Our question is which of 9 films with (10-10) faces has an electron affinity of 2.32 eV, allowing a tolerance of 0.09 eV. We calculate the electron affinity with HSE06@PBE in GPAW, one candidate after another. For these calculations we started from crystal structures that had been relaxed with LDA. For each candidate we also know the band gap from previous calculations. These values are collected in the following table.

```
candidate       crystal structure                     film  band gap (eV)
AlInS3(10-10)            P6_3/mmc                    6.8 Å          2.062
MgS(10-10)                 P6_3mc                    3.4 Å          4.610
InP(10-10)               wurtzite                    7.1 Å          1.931
SiC(10-10)                 P6_3mc          5.3 Å, H-capped          4.226
Ga3As2N(10-10)                  –   10 Å, N at the surface          0.606
AlAs(10-10)                     –  14 Å, As at the surface          2.145
Al4As3N(10-10)                  –   14 Å, N at the surface          1.705
GaAs(10-10)                     –  10 Å, As at the surface          1.692
Ga3As2P(10-10)                  –   10 Å, P at the surface          1.946
```

For films with (10-10) faces, earlier results suggest that a larger band gap usually goes together with a smaller electron affinity. This gives us a useful hint about which candidate to try next. A first calculation for Ga3As2P(10-10) gives 3.60 eV. To bring the value down toward the target, we pick a crystal with a larger band gap, namely MgS(10-10) with 4.610 eV. It yields 2.29 eV. Since this result falls within the tolerance, we have found the crystal that matches 2.32 eV, after two runs.